### The share of Cd replaced by Hg that gives CdTe (zinc blende) a chosen volume per atom

For CdTe (zinc blende), the volume per atom depends on share of Cd replaced by Hg. The aim is a value of 33.704 Å³, within 0.010 Å³. The calculations are done with Stillinger-Weber in LAMMPS 22 Jul 2025. The settings at which a calculation may be performed are restricted to 0, 25, 50, 75 and 100 %.

The search begins at 25 %. There the value is 33.910 Å³.

This is too high. One run does not show which way to go. So the second run is at 0 %. It gives 33.981 Å³.

The last two runs give a straight line. That line hits the target at roughly 98 %. So the next run is at 100 %. It yields 33.700 Å³.

This result is within the tolerance. In total the search used three runs.